At which biaxial strain in its plane does the electron affinity of WMoS4 (single layer) reach 4.13 eV, within 0.02 eV? We answer this with calculations using PBEsol+SOC in VASP 6.6.1. All structures had first been relaxed with PBEsol. The properties were then calculated with another method. Runs can be done at 0, +0.75, +1.5 and +2.25 %, and at no other setting.

The first setting tried is 0 %, which gives 4.03 eV.

The result of the first run, made at the edge of the range of settings, was below the target. This leaves settings on one side only. Of these, +0.75 % is run next, with the result 4.13 eV.

No further runs are needed, because this value is within the tolerance. In total, the search took two runs.